Strain along [0001] under uniaxial stress required for a given static permittivity in MgZnO2 (R-3m)

The strain along [0001] under uniaxial stress at which MgZnO2 (R-3m) attains a static permittivity of 15.55, within 0.07, is sought through calculations with r2SCAN in the unnamed code. Results are available solely for -2.25, -1.5, -0.75 and 0 %.

The first run, at 0 %, gives 15.70. The next run uses -0.75 % and gives 15.37. It lies on the only remaining side, because the first run, at an extreme setting, was too high. Neither -0.75 % nor 0 %, adjacent among the available settings, gives a result within the tolerance of the target value, although the target of 15.55 lies between them. The best available is 0 %, at 15.70. The straight line joining the two results meets the target at about -0.34 %.